The task is to find the strain along [001] under uniaxial stress at which Ti3CrCN3 (Cm) has a mean nearest-neighbour distance of 2.0476 Å, to within 0.0009 Å. I use PBEsol in the unnamed plane-wave code for the runs. In this workflow I am limited to the settings -3, -2, -1 and 0 %.

The first run, at 0 %, gives 2.0518 Å.

At this point the result was too high. It is known that stretching a crystal usually moves its atoms apart, so the next run used -2 % and gave 2.0411 Å.

From the last two runs, a linear estimate gives roughly -0.8 %. I use -1 %, as close as the settings allow, and get 2.0472 Å.

With that, the target is met and no further runs are needed.

All runs described so far are summarized below, listed in the order they were made.

| strain (%) | mean nearest-neighbour distance (Å) |
|---|---|
| 0 | 2.0518 |
| -2 | 2.0411 |
| -1 | 2.0472 |